Among 12 crystals that contain oxygen, we want one with a density of 5.78 g/cm³, give or take 0.30 g/cm³. The calculations use PBEsol in VASP 6.6.1 and treat one candidate per run. The following table gives the known mean atomic mass of each candidate.

| candidate | mean atomic mass (u) |
|---|---|
| HfSnPb2O6 (P4/m) | 80.76 |
| Na2PO8F (P3) | 18.66 |
| Si3GeO8 (C2) | 23.74 |
| MgHfAl2O6 (P4/mmm) | 35.28 |
| BaPbO3 (I4/mcm) | 78.51 |
| ScTi3O4 (Cmmm) | 31.57 |
| ScVO4 (Cmcm) | 26.65 |
| NaBrO3 (P2_13) | 30.18 |
| K4SnO4 (P-43m) | 37.68 |
| Pb2Bi2O7 (Fd-3m) | 85.85 |
| YHO2 (Pnma) | 30.48 |
| Zr2SiGeO8 (Cmmm) | 34.26 |

Earlier results for crystals that contain oxygen show that those with a higher mean atomic mass mostly have a higher density. This guides which candidate to try next.

First up is Pb2Bi2O7, with a result of 9.70 g/cm³. Too high, so we choose a lower mean atomic mass. The next candidate is K4SnO4 (37.68 u), which gives 3.30 g/cm³. That is too low, so the next candidate has a higher mean atomic mass: BaPbO3, with 78.51 u. It gives 8.34 g/cm³. After three runs, the workflow stops without finding a suitable crystal. The earlier results and the search rule point to a mean atomic mass between 37.68 u and 78.51 u. No candidate left to try lies in that interval, and the nearest value we obtained was 3.30 g/cm³, for K4SnO4.